### TcN (Pm-3m): setting the volume per atom with the pressure

Using LAK in VASP, we look for the pressure that brings the volume per atom of TcN (Pm-3m) to 10.98 Å³, with a tolerance of 0.01 Å³. The available settings are limited to 0, 1.5, 3 and 6 GPa.

Our first try is at 0 GPa, which gives 11.18 Å³. Our current value is too high, and pressure lowers the volume per atom. The search therefore moves to 3 GPa, which gives 11.08 Å³.

A linear estimate from the last two runs points to about 6.0 GPa. The nearest setting we can use is 6 GPa, and it gives 10.98 Å³. The result falls within the tolerance, so the search is finished after three runs.